Adjusting biaxial strain in the (001) plane to reach a chosen Fermi velocity in NbVP2 (Imm2)

For NbVP2 (Imm2), I searched for the biaxial strain in the (001) plane that brings the Fermi velocity to 2.59 ×10⁵ m/s ± 0.01 ×10⁵ m/s. All runs used PBE in ABINIT 10.8.3. Only the settings -4.5, -3, -1.5 and 0 % are open to me for calculations.

I began with a run at -3 %, which gave 2.67 ×10⁵ m/s.

With the value too high and only one run done, I chose -4.5 % as a probe. It gave 2.69 ×10⁵ m/s.

The direction was wrong, so the next run was at -1.5 %. It gave 2.58 ×10⁵ m/s.

The result lies within the tolerance of the target, so no further runs are needed.

Interpolating between the runs, exactly 2.59 ×10⁵ m/s would be reached at about -1.67 %.

I summarize the runs in the table that follows, keeping the order in which they were run.

```
strain (%)  mean Fermi velocity (×10⁵ m/s)
-3                                    2.67
-4.5                                  2.69
-1.5                                  2.58
```